Target volume per atom for TiC (rock salt): a search over the pressure

At which pressure does the volume per atom of TiC (rock salt) come to 9.690 Å³, within 0.010 Å³? I answered this with calculations using GFN1-xTB in tblite 0.8.0. Only 0, 3, 6 and 9 GPa can be used as settings.

A first run at 0 GPa results in 9.799 Å³.

The value so far is too high. Since pressure lowers the volume per atom, I moved to 3 GPa, which gave 9.694 Å³.

That is close enough to the target of 9.690 Å³, and no further runs were needed.